The aim is to find the biaxial strain in the (001) plane that brings the in-plane stress of CdCu2SnO4 (C2/m) to 3.2 GPa, within 0.3 GPa. This is done by a sequence of calculations with PBE in GPAW. The settings open to calculation are restricted to -1.5, -0.75, +0.75 and +1.5 %.

A first calculation is made at −1.5 %, giving −3.2 GPa.

Because the current result is too low and more stretching needs more tensile stress, the search proceeds to +0.75 %. The value found there is 1.6 GPa.

A linear estimate from the last two runs places the target at about +1.50 %. The run is therefore made at +1.5 %, the nearest available setting, and yields 3.0 GPa.

With this result the target of 3.2 GPa is reached within the tolerance, and the search is ended.